This entry records a search for the strain along [100] under uniaxial stress at which ZnSnAsP (I2_12_12_1) attains a minimum direct gap of 1.21 eV to within 0.01 eV, using M06-SX in VASP. The geometries are taken from an earlier relaxation carried out with HSE06. For this question the available runs cover 0, +1.2, +2.4 and +3.6 % only.

A first calculation at 0 % returns 1.31 eV. Too high at the extreme setting, so the next run moves inward. At +1.2 % the result is 1.26 eV.

By a linear estimate from the last two runs, the target should lie near +2.4 %. Using the closest available setting, +2.4 %, gives 1.21 eV. This result lies within the tolerance, and the search ends.